## Which of the crystals that contain calcium comes closest to a target longitudinal speed of sound?

We look for a crystal with a longitudinal speed of sound of 4.861 km/s, give or take 0.100 km/s, among 11 crystals that contain calcium. The calculations use SevenNet-l3i5+D3(BJ) in SevenNet and are done for one candidate at a time.

The table below lists the candidates with their mean atomic mass, which is already known.

| candidate | mean atomic mass (u) |
|---|---|
| CaMg2As2 (P-3m1) | 48 |
| Ca4BiAsO (Cmcm) | 66 |
| Ca2TiSiO6 (P4/mmm) | 25 |
| NaCaBO3 (C2/c) | 20 |
| Ca8BiAs3O2 (Amm2) | 56 |
| BaCaSn2O6 (P4/mmm) | 51 |
| Ca2TaAlO6 (P4/mmm) | 38 |
| Ca4Al6SO12 (I-43m) | 24 |
| Ca4PdS6 (R-3c) | 42 |
| CaLiGaAs2 (P3m1) | 53 |
| Ca4Hf3SnO12 (P-1) | 50 |

Since earlier results for crystals that contain calcium show the longitudinal speed of sound mostly falling as the mean atomic mass rises, we choose candidates with this in mind.

The first candidate is Ca2TiSiO6, and its longitudinal speed of sound comes out as 9.614 km/s. We are above the target, so we move to Ca8BiAs3O2, with a higher mean atomic mass of 56 u. Its result is 4.826 km/s. The result fits the target of 4.861 km/s, so this is the crystal we wanted. In all, the search took two runs.